Using PBE in CP2K, we calculate the uniaxial stress of HfNbCN (R3m) at several settings of the strain along [1-100] under uniaxial stress, looking for the one that gives −13.8 GPa within 1.0 GPa. Runs are available at -3, -1.5, +1.5 and +3 % and at no other settings.

Starting at +1.5 %, the calculation returns 6.2 GPa. The result is too high, and more stretching needs more tensile stress. Following that, we choose −3 % for the next run and obtain −13.3 GPa. This is within the tolerance of the target, so the search ends here after two runs.